**Selecting among films that contain platinum a crystal with a chosen maximum atomic spin moment**

This section shows how to search a set of 10 films that contain platinum for a maximum atomic spin moment of 1.32 μB, within 0.08 μB. The maximum atomic spin moment of each candidate is calculated in turn with PBE in SIESTA. It should be mentioned that the crystal structures were taken from an earlier relaxation with PBEsol. We start from earlier calculations, which provide the density of states near the Fermi level of each candidate. The following table summarizes them.

```
candidate       crystal structure                    film  DOS within 0.2 eV of the Fermi level (states/eV per atom)
Co2PtIr(100)                I-4m2                   3.7 Å                                                        1.5
CoNiPt(100)                P4/nmm                   6.6 Å                                                        1.3
Fe3Pt(111)             Cu3Au type                   8.5 Å                                                        1.1
Ni6Pt(100)                   C2/m                  10.0 Å                                                        1.6
Fe3Pt3Ge2(111)                  –  8 Å, Pt at the surface                                                        0.6
MnPtSb2(11-20)                  –  8 Å, Pt at the surface                                                        0.6
VPt3(111)              Cu3Au type                   8.9 Å                                                        1.2
FeCo2Pt(110)                 Pmmm                   6.3 Å                                                        1.1
Fe2NiPt(110)                 Pmmm                   6.3 Å                                                        0.8
NiPt(11-20)                  R-3m                   9.4 Å                                                        1.5
```

It helps to know a trend seen in earlier results for films that contain platinum: a higher density of states near the Fermi level usually comes with a smaller maximum atomic spin moment. We rely on this trend when picking candidates.

Our starting candidate is MnPtSb2(11-20), whose maximum atomic spin moment is found to be 2.58 μB. Because this is too high, the next run is for VPt3(111), a crystal with a higher density of states near the Fermi level (1.2 states/eV per atom). It yields 1.36 μB. With this result we have found the crystal we were looking for, and no further candidates need to be examined.